The aim of this part is to find the biaxial strain in the (100) plane at which the volume per atom of ZrHfGe2O8 (I-4) reaches 10.99 Å³, to within 0.01 Å³, using SevenNet-l3i5 calculations in SevenNet. Only the settings 0, +0.75, +1.5 and +2.25 % were available for the runs.

The first run, at +0.75 %, gives 10.80 Å³. It is known that stretching a crystal usually gives it more volume. As the current value was too low, this pointed towards +2.25 %, and that run returned 10.99 Å³. As this falls within the allowed deviation from 10.99 Å³, the search stopped here, having taken two runs in total.